### Which value of the share of Mo replaced by Au gives Mo (bcc) the required density

In this exercise we ask at which share of Mo replaced by Au the density of Mo (bcc) reaches 18.85 g/cm³, within 0.40 g/cm³. We answer it with EAM calculations in LAMMPS. Only the settings 0, 25, 50, 75 and 100 % are open to us, so we work with these.

Our first try is at 50 %, and it comes out at 14.62 g/cm³.

We are below the target and need a second point to find the direction. At 25 %, the result is 12.26 g/cm³.

Drawing a straight line through the last two points, we expect the target near 95 %. We run the closest setting, 100 %, and get 18.96 g/cm³.

We are within the tolerance now, and the search stops.